Calculations with PBE in VASP 6.6.1 determine at which biaxial strain in the (0001) plane the effective electron mass of Ti2AgSbO6 (R3) reaches 1.28 mₑ, to within 0.01 mₑ. The accessible settings are limited to -2.25, -1.5, -0.75 and 0 %.

A first calculation at -1.5 % returns 1.25 mₑ. Below the target, and with one run the way to go is unclear. The run at -0.75 % gives 1.28 mₑ. That result meets the target of 1.28 mₑ within the tolerance. The search stops after two runs.